Goal: find one of 11 crystals of space group C2/m with an effective hole mass of 0.39 mₑ, within 0.03 mₑ. Candidates are calculated one by one with PBEsol in the unnamed plane-wave code.

The table lists the minimum direct gap of each candidate from earlier calculations.

```
candidate     minimum direct gap (eV)
Y6AlGaN8                          0.7
Cs2CuAgO2                         1.3
Sr2Sb2S3O2                        1.1
Sc4AlInN6                         1.6
YSc8Ga2InN12                      0.4
Tl2CuAuO2                         1.1
Li2AlGaO4                         5.0
Ti3Pb2O8                          1.7
BaMg2Hg3O6                        2.1
YSc2In2N5                         1.5
Ga2HgSe2                          1.0
```

In earlier results for crystals of space group C2/m, the minimum direct gap and the effective hole mass mostly rise together. A larger minimum direct gap points to a larger effective hole mass. This guides the search. First we calculate Ti3Pb2O8. The effective hole mass is 0.62 mₑ. Above the target, so we move to a smaller minimum direct gap. Cs2CuAgO2 has 1.3 eV and gives 0.76 mₑ. Against the rule of thumb, Cs2CuAgO2 moved away from the target. Other factors than minimum direct gap matter too. We go on. Since the result is above the target, the next candidate should have a smaller minimum direct gap. We pick YSc8Ga2InN12 (0.4 eV), which gives 0.38 mₑ. This crystal is the match. The search took three runs.